**Search among crystals that contain carbon for a target minimum direct gap**

Target: a minimum direct gap of 1.3 eV, within 0.1 eV. Candidates: 10 crystals that contain carbon. Method: HSE06@PBE in GPAW 26.7.0, one candidate per run. All calculations used geometries relaxed beforehand with r2SCAN.

Known values of the mean atomic mass for all candidates are given in the following table.

| candidate | structure | mean atomic mass (u) |
|---|---|---|
| KSeCN | Pbcm | 36.0 |
| Y3CF5 | P-62m | 41.5 |
| Cs2PtC2 | P-3m1 | 97.0 |
| Si5SnC6 | R3 | 27.6 |
| SiC2 | Imm2 | 17.4 |
| NaZnCO3F | P-6m2 | 23.9 |
| K2CO3 | P2_1/c | 23.0 |
| KCdHCO3 | P-6m2 | 30.4 |
| SrAs2C | R-3m | 62.4 |
| CaC2 | C2/c | 21.4 |

The selection uses a trend from earlier results for crystals that contain carbon: where the mean atomic mass is higher, the minimum direct gap is mostly smaller.

1. Starting with KCdHCO3, the result is 3.1 eV.
2. Above target. Next is SrAs2C, with a higher mean atomic mass (62.4 u). Result: 1.4 eV.

This crystal is the one sought, and the search ends.